The question here is at which biaxial strain in the (0001) plane the density of LiTi2BiO6 (R3) reaches 5.75 g/cm³, within 0.02 g/cm³. We answer it with r2SCAN+SOC calculations in the unnamed code. Runs can be done at -2, -1, 0, +1 and +2 %, but not at any setting in between or beyond.

The first run, at 0 %, gives 5.90 g/cm³.

The current result is too high. Given that stretching a crystal usually lowers its density, the setting +2 % is the sensible next step, and it yields 5.71 g/cm³.

With the target somewhere between the results at 0 % and +2 %, the next choice is +1 %. That gives 5.81 g/cm³.

The search ends without a match. The neighbouring settings +1 % and +2 % give results on either side of 5.75 g/cm³, and neither falls within the tolerance. Closest is +2 %, at 5.71 g/cm³. Drawing a straight line between them puts the target at roughly +1.6 %.